Setting the volume per atom of LaInAg2 (Heusler) through the biaxial strain in the (110) plane

For LaInAg2 (Heusler), the biaxial strain in the (110) plane is sought at which the volume per atom equals 23.150 Å³ within a tolerance of 0.030 Å³. The calculations use PET-MAD-S 1.6 in UPET 0.3.1. At settings other than -1.5, 0, +1.5 and +3 %, no runs could be done.

Starting at 0 %, one obtains 23.329 Å³.

The current result is too high, and stretching a crystal usually gives it more volume. This fixes the side on which the next setting is chosen. At -1.5 % the calculation gives 23.154 Å³. The deviation from the target is now within the tolerance, and the search is concluded.